### Search among crystals of three elements for a crystal with a specified elastic constant C11

Among 17 crystals of three elements, the aim was to find one with an elastic constant C11 of 234.90 GPa within 10.00 GPa. The elastic constant C11 was calculated for one candidate at a time with SevenNet-l3i5 in SevenNet 0.13.0. Earlier calculations had given the volume per atom of every candidate. These values are collected in the following table.

| candidate | volume per atom (Å³) |
|---|---|
| TaV2C3 (P-6m2) | 11.74 |
| InIrO4 (I4_1md) | 12.21 |
| Ta4CN3 (Pm-3m) | 10.87 |
| ScAlO3 (cubic perovskite) | 9.71 |
| ScInO3 (cubic perovskite) | 13.46 |
| NiPt2Sn (P4/mmm) | 15.67 |
| NaAuO (P4/mmm) | 16.05 |
| Sr2Cd5Ag5 (P-6m2) | 24.26 |
| LiPbBr3 (cubic perovskite) | 41.87 |
| MgSiN2 (P3m1) | 11.21 |
| Mn2NiSe4 (spinel) | 19.01 |
| Y2Sc3N5 (R-3m) | 12.85 |
| CdFe2Ru (Heusler) | 14.71 |
| Ni2RuSn (Heusler) | 13.82 |
| ZrRu3B2 (P6/mmm) | 12.81 |
| LaScO3 (R32) | 14.65 |
| InAgSe (P4/mmm) | 30.17 |

The choice was guided by earlier results for crystals of three elements, in which a larger volume per atom mostly went with a lower elastic constant C11.

A first calculation for NaAuO yielded an elastic constant C11 of 52.53 GPa. As the last result was too low, the search moved to a smaller volume per atom and took ScAlO3 (9.71 Å³), giving 353.19 GPa. From the last two results, a straight line indicated a volume per atom of about 12.20 Å³. Of the crystals not yet calculated, InIrO4 (12.21 Å³) was closest and gave 338.30 GPa. As the last result was too high, the search moved to a larger volume per atom and took NiPt2Sn (15.67 Å³), giving 238.44 GPa. At 238.44 GPa, the value for NiPt2Sn satisfied the target.